**SnO2 (rutile): locating a target pressure as a function of uniaxial strain along x**

The uniaxial strain along x required for the pressure of SnO2 (rutile) to reach -2.3 GPa, within a tolerance of 0.2 GPa, is located by a series of LDA runs in the unnamed plane-wave code. The accessible settings were limited to +0.6, +1.2, +1.8, +2.4 and +3 %, and no intermediate values were considered.

The first run, at +0.6 %, gives -1.1 GPa. The current value was too high. Given that stretching a crystal lowers the pressure in it, a run at +1.2 % was carried out, and -2.2 GPa was found. With this value, the target of -2.3 GPa is reached within the tolerance after two runs, and the search was stopped.